### Searching crystals of space group Pm-3m for a chosen Debye temperature

Which of 10 crystals of space group Pm-3m has a Debye temperature of 285 K, within 10 K? We calculated the Debye temperature one candidate at a time with PET-OMat-S+D3(BJ) in UPET.

For each candidate the volume per atom is already known from earlier calculations:

| candidate | volume per atom (Å³) |
|---|---|
| Sr4SeS3 | 27.68 |
| Sr3SbCl3 | 34.76 |
| La3LuN4 | 17.09 |
| Ca3BiCl3 | 30.40 |
| K8SeS3 | 33.93 |
| LaLu3N4 | 14.48 |
| Sr3AsCl3 | 31.64 |
| Sr3NCl3 | 26.36 |
| K8Se3S | 35.80 |
| Mg3ZnO4 | 9.50 |

In earlier results for crystals of space group Pm-3m, the Debye temperature was mostly lower where the volume per atom was larger. The search uses this as a guide.

For LaLu3N4, the first candidate, the Debye temperature is 456 K.

The value is above the target, and the next candidate therefore has a larger volume per atom. For Sr3NCl3, with 26.36 Å³, the result is 329 K.

Joining the last two results by a straight line suggests a volume per atom of roughly 30.48 Å³. The closest remaining candidate is Ca3BiCl3, at 30.40 Å³, which yields 248 K.

A linear estimate from the last two results points to a volume per atom of about 28.55 Å³. Among those left, Sr4SeS3 (27.68 Å³) is closest, with a result of 316 K.

Taken together, the results so far and the rule guiding the search place the wanted crystal at a volume per atom between 27.68 Å³ and 30.40 Å³, but none of the remaining untried candidates falls in that range. The closest result was that of Sr4SeS3, at 316 K, so the search ends here after four runs without a match.